Question: which of 11 crystals that contain rubidium reaches a bulk modulus of 18.8 GPa, within 1.0 GPa? I compute candidates one by one using PET-OMAD-S in UPET 0.3.1. Earlier calculations give the mean nearest-neighbour distance of each candidate:

| candidate | mean nearest-neighbour distance (Å) |
|---|---|
| RbIn3Se2 (P6/mmm) | 3.132 |
| RbLuS2 (R-3m) | 2.841 |
| RbScSe2 (R-3m) | 2.877 |
| Rb6BrCl5 (Cmmm) | 3.376 |
| RbZn4As3 (P4/mmm) | 2.643 |
| CsRbTiI3Br3 (C2) | 2.862 |
| Rb2Mg5Sn3 (I4/mmm) | 3.100 |
| CsRb3F4 (Pm-3m) | 2.856 |
| Rb3NaBr4 (Pm-3m) | 3.345 |
| RbKBr2 (P4/mmm) | 3.356 |
| Rb3KCl4 (Pm-3m) | 3.240 |

For crystals that contain rubidium, earlier results show mean nearest-neighbour distance and bulk modulus mostly moving in opposite directions: a larger mean nearest-neighbour distance usually means a lower bulk modulus. I pick candidates accordingly. I start with RbScSe2, which gives 42.1 GPa. Above the target, so the next candidate should have a larger mean nearest-neighbour distance. Rb6BrCl5, at 3.376 Å, gives 19.1 GPa. The result is close enough to 18.8 GPa. I take this crystal as the answer.